To find which of 9 crystals of space group I-4 that contain selenium came to a transverse speed of sound of 1.100 km/s, within 0.020 km/s, candidates were calculated singly in the unnamed code with PBE. Values of mean nearest-neighbour distance from earlier calculations were available for all candidates and are given below.

```
candidate   mean nearest-neighbour distance (Å)
ZnAlGaSe4                                  2.44
ZnAl2Se4                                   2.43
ZnAlInSe4                                  2.47
KIn2AgSe4                                  2.71
ZnIn2Se4                                   2.54
In2CuAgSe4                                 2.53
GaInCdSe4                                  2.52
AlInCu2Se4                                 2.47
Ga2HgSe4                                   2.49
```

The search was guided by a trend seen earlier for crystals of space group I-4 that contain selenium: where the mean nearest-neighbour distance was larger, the transverse speed of sound was mostly lower.

1. The search began with AlInCu2Se4, which gave 2.196 km/s.
2. Since the value exceeded the target, the next candidate was ZnIn2Se4, with a larger mean nearest-neighbour distance of 2.54 Å. Its result was 1.818 km/s.
3. To bring the value down, KIn2AgSe4 was calculated next, its mean nearest-neighbour distance being 2.71 Å and thus larger. The result was 1.095 km/s.

The search ended here, since this was the crystal that had been sought.